This section looks for the biaxial strain in the (11-20) plane that brings the volume per atom of HgTe (P3_221) to 33.34 Å³ within 0.10 Å³. Each run is an r2SCAN calculation in the unnamed code. You can pick from -2, -1, 0, +1 and +2 %, and no other settings are possible for the runs.

The first setting is 0 %, which gives 32.77 Å³. The result so far is too low. Since stretching a crystal usually gives it more volume, the next run uses +1 %, which gives 33.29 Å³. This value is close enough to the target, and we stop after two runs.